Finding the biaxial strain in the (001) plane at which NaF (rock salt) reaches a given in-plane stress

A value of the biaxial strain in the (001) plane is looked for at which the in-plane stress of NaF (rock salt) lies within 0.2 GPa of -1.4 GPa. The calculations are done in SIESTA 5.4.2 with PBEsol. Calculations can be run only at the following settings: -1.6, -0.8, +0.8 and +1.6 %.

The search is started at -1.6 %, where -2.1 GPa is obtained.

The result obtained so far is too low. This can be corrected by using the fact that more stretching needs more tensile stress. On that basis -0.8 % is chosen, giving -1.0 GPa.

Settings -1.6 % and -0.8 % are neighbours, and their results enclose the target, -1.4 GPa. Neither of them is close enough, so the search ends without a match. The best result, -1.0 GPa, is given by -0.8 %. By linear interpolation, the target would be reached at about -1.09 %.